Search for the volume per atom at which Li2S (antifluorite) reaches a given pressure

The search looks for the volume per atom that brings the pressure of Li2S (antifluorite) to -0.2 GPa within 0.1 GPa, using r2SCAN+rVV10 calculations in VASP. Calculations can be run at 14.907, 15.211, 15.417 and 15.82 Å³ and at no other settings.

Run 1 at 14.907 Å³: 0.7 GPa. With the value too high, the search moves toward 15.417 Å³ because a smaller volume means a higher pressure. That run gives -0.8 GPa.

The linear estimate from the last two runs is about 15.21 Å³. The next run uses the nearest available setting, 15.211 Å³, and gives -0.2 GPa. This meets the target -0.2 GPa within the tolerance. The search ends here, after three runs.